The effective hole mass of 8 sheets that contain hafnium is not yet known. One with 0.68 mₑ, within 0.01 mₑ, is wanted. They are calculated one at a time with LDA in SIESTA.

The candidates and their band gaps from earlier calculations are listed in the table.

| candidate | form | band gap (eV) |
|---|---|---|
| HfS2 | single layer | 0.96 |
| ZrHf2S6 | single layer | 0.93 |
| Hf3TeSeS4 | single layer | 0.49 |
| HfSeS | 3 layers | 0.30 |
| ZrHfSe4 | single layer | 0.35 |
| HfPtSe3S | 2 layers | 0.36 |
| HfIN | 2 layers | 0.73 |
| HfSnO3 | 2 layers | 2.29 |

Among sheets that contain hafnium, those with a larger band gap mostly have a larger effective hole mass. Earlier results show this. The search uses it.

The search starts with HfS2. The result is 0.23 mₑ. The result lies below the target. Next is HfSnO3, with a larger band gap of 2.29 eV. It gives 0.68 mₑ. This crystal is the one sought. No further candidates need checking.